The aim here is to find the strain along [010] under uniaxial stress at which the uniaxial stress of TiCdH3F3 (Pmmm) reaches -5.735 GPa, within 0.500 GPa. This is done with calculations using PBEsol in GPAW 26.7.0. No settings other than -2.4, -1.2, +1.2 and +2.4 % can be used in the calculations.

The value at +1.2 %, the first setting tried, is 2.382 GPa. Because more stretching needs more tensile stress, and the value at this point is too high, it makes sense to move to -2.4 %. This run gave -5.699 GPa. This meets the target of -5.735 GPa within the tolerance, and the search ends.